**MgAl2C2 (P-3m1): mean nearest-neighbour distance controlled by pressure**

To locate the pressure that brings the mean nearest-neighbour distance of MgAl2C2 (P-3m1) to 2.075 Å (tolerance 0.002 Å), we carried out a series of PBE calculations with CP2K 2026.2. Calculations are available only at the following settings: 0, 2, 4 and 8 GPa.

At 2 GPa, the calculation gives 2.101 Å.

It is known that pressure usually brings the atoms closer together. As the value so far was too high, the search moved to 4 GPa, where the result was 2.092 Å.

Drawing a straight line through the two most recent runs gives an estimate of about 7.8 GPa. The nearest setting available is 8 GPa, which yields 2.076 Å.

With the target of 2.075 Å reproduced within the tolerance, the search is complete.